At what biaxial strain in the (0001) plane does HfWN2 (P-6m2) have a density of states near the Fermi level of 0.24 states/eV per atom, to within 0.01 states/eV per atom? I find out with calculations in VASP, using LAK. Before these calculations I relaxed the crystal structures with a different method, r2SCAN. Only the settings 0, +1.5, +3 and +4.5 % are open to calculation.

The first run, at 0 %, gives 0.18 states/eV per atom. The first run used a setting at one end of the available range, and its result was too low. Only the settings on one side of it are left, so I run +1.5 % next. It gives 0.25 states/eV per atom. With this value inside the tolerance, the search is complete after two runs. Interpolation between the runs puts exactly 0.24 states/eV per atom at about +1.29 %.